A hunt through crystals of space group C2 for a given band gap

This search runs through 12 crystals of space group C2, one HSE06@PBE calculation in GPAW at a time, until a band gap of 5.6 eV, within 0.2 eV, turns up. The atomic positions and cell shapes are relaxed beforehand with PBE. The mean atomic mass of every candidate is already known, as the table below lists.

```
candidate     mean atomic mass (u)
HfAg2WO6                     67.41
MgHfSi2O7                    33.72
TaNbAg2O6                    58.56
CsGeI2Br                    107.85
Sb2AsPO10                    36.39
AlGaIn2Te2S2                 80.71
MgHg3Ge2Se8                 100.22
Au2SbAsO8                    59.88
GaHgTeSe                    119.22
Al7As4P3                     41.53
LaLuTa2O8                    66.98
KLiTaNbO6                    41.59
```

Earlier results for crystals of space group C2 show that those with a higher mean atomic mass mostly have a smaller band gap. This trend guides the choice of candidates. The search starts with HfAg2WO6. Its band gap is 2.9 eV. The result falls short. The next candidate, MgHfSi2O7, has a lower mean atomic mass of 33.72 u and yields 6.6 eV. The last two results, joined by a straight line, suggest a mean atomic mass of about 42.83 u. Among those left, KLiTaNbO6 (41.59 u) fits best. Its result is 5.7 eV. That matches the target of 5.6 eV, and the search ends after three runs.